Among 11 selenium vacancies, I looked for one with a defect formation energy of 3.3 eV within 0.1 eV, calculating the defect formation energy with rVV10 in the unnamed plane-wave code for one candidate at a time. The following table gives the previously calculated maximum shift of a host atom for each candidate.

| candidate | crystal structure | defect | max. shift of a host atom (Å) |
|---|---|---|---|
| Ge4TeSeS2 | Pm | Se vacancy, cell of 31 atoms | 0.74 |
| Zr2TiSe4S2 | P3m1 | Se vacancy (site 2 of 4), cell of 35 atoms | 0.07 |
| WSnTeSeS2 | P3m1 | Se vacancy, cell of 23 atoms | 0.42 |
| NbWSe4 | P-6m2 | Se vacancy (next to 3 W), cell of 23 atoms | 0.09 |
| WMoSe4 | Pmma | Se vacancy (next to 1 Mo and 2 W), cell of 23 atoms | 0.09 |
| SnSe | Pnma | Se vacancy, cell of 31 atoms | 0.45 |
| GeSnSe2 | Pmc2_1 | Se vacancy (next to 1 Ge and 2 Sn), cell of 31 atoms | 0.43 |
| Pt5Te2Se8 | P-3m1 | Se vacancy (site 4 of 4), cell of 44 atoms | 0.13 |
| Zr2Hf3Se7S3 | P3m1 | Se vacancy (site 2 of 7), cell of 44 atoms | 0.33 |
| HfIn2Se3 | P2_1/m | Se vacancy (1-fold site), cell of 47 atoms | 0.45 |
| NbWTeSe3 | P3m1 | Se vacancy (site 2 of 3), cell of 23 atoms | 0.33 |

Earlier results for selenium vacancies show that those with a larger maximum shift of a host atom mostly have a lower defect formation energy. I used this trend to guide the choice of candidates.

The first candidate was the Se vacancy in Ge4TeSeS2, for which I obtained a defect formation energy of 2.0 eV. This is too low, so I turned to a crystal with a smaller maximum shift of a host atom: the Se vacancy in HfIn2Se3, whose maximum shift of a host atom is 0.45 Å. It gave 2.4 eV. The result lies below the target, which calls for a smaller maximum shift of a host atom. I took the Se vacancy in Zr2Hf3Se7S3, at 0.33 Å, and its calculation gave 3.0 eV. The value falls short of the target. I therefore chose a candidate with a smaller maximum shift of a host atom, namely the Se vacancy in Pt5Te2Se8 (0.13 Å), and obtained 1.7 eV. The calculation for the Se vacancy in Pt5Te2Se8 departs from the rule of thumb, moving away from the target. Other factors besides the maximum shift of a host atom evidently play a role. I proceeded with the search. With the result too low, I selected the Se vacancy in Zr2TiSe4S2, which has a smaller maximum shift of a host atom of 0.07 Å. It yielded 3.3 eV. This crystal is therefore the one I was looking for.